# Strain along [110] under uniaxial stress required for a given mean nearest-neighbour distance of SiGe (I-4m2)

At what strain along [110] under uniaxial stress does SiGe (I-4m2) have a mean nearest-neighbour distance of 2.4118 Å, within 0.0007 Å? Calculations with MACE-MPA-0 in MACE answer this. Of all possible settings, only 0, +1, +2 and +3 % are covered by calculations.

At 0 %, the starting point, the result is 2.4038 Å.

It is known that stretching a crystal usually moves its atoms apart. With the current value too low, the next run uses +2 % and yields 2.4100 Å.

The last two runs, joined by a straight line, point to roughly +2.6 %. +3 % is the closest setting available and yields 2.4133 Å.

The search ends without a match. The target of 2.4118 Å falls between the results for +2 % and +3 %, two neighbouring settings, and neither is within the tolerance. +3 % is closer, with 2.4133 Å, and a straight line between the results meets the target at about +2.5 %.